Question: which of 10 crystals that contain gallium has a volume per atom of 21.50 Å³, within 0.80 Å³? The volume per atom is calculated with PBE in the unnamed code, one candidate at a time. Each candidate's mean atomic mass, known in advance, is given below.

| candidate | mean atomic mass (u) |
|---|---|
| Ga4As3P (I-42m) | 66.83 |
| HfGa2As2 (P-3m1) | 93.56 |
| Al2Ga3As5 (I-4m2) | 63.77 |
| GaSi3S2 (Cmmm) | 36.35 |
| GaN (NiAs type) | 41.87 |
| Al2GaN3 (P31m) | 27.62 |
| Li5GaSb2 (F-43m) | 43.49 |
| GaP (I-4m2) | 50.35 |
| CsGa2 (cubic Laves) | 90.79 |
| Ga3As2P (I-4m2) | 65.00 |

The choice uses a trend from earlier results for crystals that contain gallium: where the mean atomic mass is higher, the volume per atom is mostly larger.

1. For Ga3As2P, the first candidate, the volume per atom is 22.71 Å³.
2. Since the value is too high, the next candidate has a lower mean atomic mass: Al2Ga3As5, with 63.77 u. Result: 23.62 Å³.
3. Al2Ga3As5 does not follow the guide, as its result moved away from the target. So more than mean atomic mass matters, and the search continues. To lower the result, the next crystal has a lower mean atomic mass: GaP, 50.35 u, giving 20.85 Å³.

GaP gives 20.85 Å³ and meets the target. In all, three runs were needed.